### A target band gap among sheets that contain tellurium

The search covers 8 sheets that contain tellurium. For each candidate, VASP calculates the band gap with PBE+rVV10L. The target is 1.01 eV, with a tolerance of 0.04 eV.

Earlier calculations give the mean nearest-neighbour distance for every candidate. They are listed below.

<table>
<tr><th>candidate</th><th>form</th><th>mean nearest-neighbour distance (Å)</th></tr>
<tr><td>WTe2</td><td>2 layers</td><td>2.733</td></tr>
<tr><td>ReTeS</td><td>single layer</td><td>2.516</td></tr>
<tr><td>Ta2SiTe2</td><td>single layer</td><td>2.651</td></tr>
<tr><td>BiSbTe2Se</td><td>single layer</td><td>3.027</td></tr>
<tr><td>Bi2Te3</td><td>single layer</td><td>3.111</td></tr>
<tr><td>SnBiSbTe4</td><td>single layer</td><td>3.087</td></tr>
<tr><td>InSbTe2Se</td><td>single layer</td><td>2.945</td></tr>
<tr><td>BiSbTe3</td><td>2 layers</td><td>3.076</td></tr>
</table>

In earlier results for sheets that contain tellurium, the mean nearest-neighbour distance and the band gap mostly rise together. Candidates with a larger mean nearest-neighbour distance are therefore expected to have a larger band gap. This guides the choice.

1. The first candidate is BiSbTe3. Its band gap comes out as 0.44 eV.
2. The result lies below the target. The search moves to a larger mean nearest-neighbour distance. The next candidate is Bi2Te3, with 3.111 Å. It yields 0.99 eV.

This crystal meets the tolerance. The search among candidates is complete.